Consider ZrTiSi2Ge2 (F222). Calculations with PBE in GPAW 26.7.0 are used to find the biaxial strain in the (001) plane at which its in-plane stress equals -4.72 GPa, to within 0.40 GPa. Only the settings -1.5, -0.75, +0.75 and +1.5 % are open to calculation, so the search proceeds over this list alone.

We begin at +0.75 % and obtain 2.00 GPa.

So far the value is too high. Since more stretching needs more tensile stress, the next setting should lie on the side that corrects this, and we therefore try -1.5 %, which gives -4.54 GPa.

That is close enough to -4.72 GPa to meet the tolerance, and the search is therefore finished.